Searching crystals of two elements for a wanted minimum optical phonon frequency

The question is which of 11 crystals of two elements has a minimum optical phonon frequency of 136.85 cm⁻¹, to within 5.00 cm⁻¹. To answer it, we calculate the minimum optical phonon frequency candidate by candidate, using PBEsol in the unnamed plane-wave code.

From earlier calculations we already know the volume per atom of each candidate. Here they are:

| candidate | structure | volume per atom (Å³) |
|---|---|---|
| Sc2Se3 | Pnma | 20.354 |
| Si5Ge3 | Cm | 20.972 |
| AlAu5 | P-62m | 16.624 |
| MgSe | P4_2/mnm | 27.291 |
| NiRu | R-3m | 12.033 |
| Au3Pt2 | R-3m | 16.127 |
| LaC2 | I4/mmm | 16.480 |
| AlN | R3m | 10.479 |
| Cu3Ir | P6_3/mmc | 12.108 |
| ThO2 | I4_1/amd | 19.409 |
| In3Sn | C2/m | 25.891 |

To choose well, we use what earlier results show for crystals of two elements, namely that a larger volume per atom mostly comes with a lower minimum optical phonon frequency.

We begin with MgSe, and the result is 23.91 cm⁻¹. Too low. So we look for a smaller volume per atom and choose Sc2Se3, at 20.354 Å³. Its result is 60.03 cm⁻¹. We are below the target, which points to a smaller volume per atom. The next candidate is Au3Pt2, with a volume per atom of 16.127 Å³, and it gives 32.99 cm⁻¹. This time the rule of thumb did not work: the result for Au3Pt2 moved away from the target. Other things besides the volume per atom matter, and the search goes on. Since the result is too low, the next candidate should have a smaller volume per atom. We take AlN (10.479 Å³) and get 136.23 cm⁻¹. That is the crystal we wanted. The search ends here.